## Finding the biaxial strain in the (111) plane that gives Ti3AlN (Pm-3m) the in-plane stress I want

To find the biaxial strain in the (111) plane at which Ti3AlN (Pm-3m) has an in-plane stress of -3.43 GPa (within 0.70 GPa), I ran a series of PBEsol calculations with VASP 6.6.1. Keep in mind that the available settings are limited to -3, -1.5, +1.5 and +3 %.

A first calculation at +1.5 % comes out at 3.27 GPa. Because more stretching needs more tensile stress, a result that is too high points toward -3 %. Running that setting gives -7.61 GPa.

Following a linear estimate based on the last two runs, the target lies near -1.3 %. The nearest available choice, -1.5 %, gives -3.37 GPa. That falls within the tolerance, so no further runs are needed.